### Finding the right thickness of a film with (11-20) faces for a chosen ionisation energy in MgBe2As2 (P-3m1)

We want the thickness of a film with (11-20) faces at which MgBe2As2 (P-3m1) has an ionisation energy of 5.7 eV, to within 0.1 eV, and we find it with HSE06@PBE calculations in GPAW 26.7.0. The atomic positions and cell shapes come from an earlier relaxation with r2SCAN. The choice is limited to the settings that can actually be calculated, namely 3.8, 7.5, 11.3 and 15.1 Å.

To begin with, a run at 7.5 Å gives 5.1 eV. It is too low so far, but one run alone cannot tell us which way to move. A second run at 15.1 Å gives 4.7 eV. Moving that way took the value away from the target. On the other side, at 3.8 Å, the run gives 5.7 eV. This meets the target of 5.7 eV within the tolerance, so no further runs are needed. In all, the search took three runs.